### Screening crystals that contain strontium for a specified minimum direct gap

Among 10 crystals that contain strontium, a crystal is sought with a minimum direct gap of 2.953 eV, within a tolerance of 0.100 eV. The minimum direct gap of each candidate is calculated in turn with LDA, using SIESTA.

Previous calculations supply the following values of the formation energy for the candidates.

| candidate | formation energy (eV/atom) |
|---|---|
| SrCaAsI (Pmm2) | −1.309 |
| SrSnO3 (Imma) | −2.625 |
| SrTiGaIr (F-43m) | −0.219 |
| Sr2InPO6 (Fm-3m) | −2.738 |
| Sr2TaBiO6 (Pmm2) | −2.820 |
| SrCaZr2O6 (P4/mmm) | −3.680 |
| Sr2HfSnO6 (P4/mmm) | −3.200 |
| Sr2IBr3 (P-6m2) | −2.195 |
| BaSrZr2O6 (Amm2) | −3.793 |
| SrSe (rock salt) | −2.260 |

For crystals that contain strontium, earlier results suggest that a higher formation energy usually accompanies a smaller minimum direct gap, and the candidates are chosen with this in mind. The first calculation, for Sr2TaBiO6, gives a minimum direct gap of 2.092 eV. This result is too low, so a crystal with a lower formation energy is taken next: BaSrZr2O6, with a formation energy of −3.793 eV/atom. It gives 3.437 eV. A straight line through the preceding two results meets the target at a formation energy of approximately −3.443 eV/atom. The candidate closest to this is SrCaZr2O6, with −3.680 eV/atom, and it yields 3.509 eV. With SrCaZr2O6, the result moves away from the target, in contrast to what the rule of thumb suggests. Since the formation energy is clearly not decisive by itself, the search is continued. Being too high, this value points to a crystal with a higher formation energy. Sr2HfSnO6, with −3.200 eV/atom, is calculated next and gives 2.933 eV. This crystal is therefore the one sought, and the search ends.